# Target ionisation energy within sheets that contain molybdenum

We want a crystal with an ionisation energy of 8.513 eV, within 0.090 eV, from a list of 12 sheets that contain molybdenum. Method: rev-vdW-DF2, program: VASP, one candidate per run.

Each candidate's mean nearest-neighbour distance is known from previous calculations and listed below.

```
candidate                     form  mean nearest-neighbour distance (Å)
MoSnO5                    2 layers                                1.877
WMoBr4O4              single layer                                2.056
WMoSe3S                   2 layers                                2.476
MoTeSe                single layer                                2.608
Hg2MoO4                   2 layers                                1.917
MoSeS                 single layer                                2.448
WMoTeSe3                  2 layers                                2.572
WMoTe4                    3 layers                                2.732
MoSe2      turned 180°, Se over Se                                2.538
W2MoSe2S4             single layer                                2.437
WMoTe2S2                  3 layers                                2.513
WMoTe2Se2                 2 layers                                2.604
```

For sheets that contain molybdenum, past results show mean nearest-neighbour distance and ionisation energy mostly moving in opposite directions: a larger mean nearest-neighbour distance, a lower ionisation energy. That steers the search.

1. Run 1 is WMoTeSe3, and the ionisation energy comes out as 4.791 eV.
2. Too low, so we chose MoSnO5, with a smaller mean nearest-neighbour distance of 1.877 Å. It gives 8.465 eV.

This is the crystal we were looking for, found after two runs.